**Worked example: finding the pressure at which HgSiSb2 (R3m) reaches a chosen volume per atom**

We want the pressure that brings the volume per atom of HgSiSb2 (R3m) to 30.670 Å³, with a tolerance of 0.200 Å³. To find it, we run calculations with PBE in VASP at several settings. Keep in mind that results can be obtained for 0, 1.5, 3 and 4.5 GPa only, so those are the settings we can check.

We start at 0 GPa. The result is 32.245 Å³. With the result too high, we use a piece of physics: pressure lowers the volume per atom. That puts the next setting at 3 GPa, and the calculation gives 30.293 Å³. Now the target is bracketed by 0 GPa and 3 GPa. We pick 1.5 GPa, between the two, and get 31.184 Å³. Here the search runs out of settings. Between the neighbours 1.5 GPa and 3 GPa the result passes through 30.670 Å³, but neither lands within the tolerance. We report 3 GPa as the closest, with 30.293 Å³, and note that a straight line between the two results meets the target at about 2.4 GPa.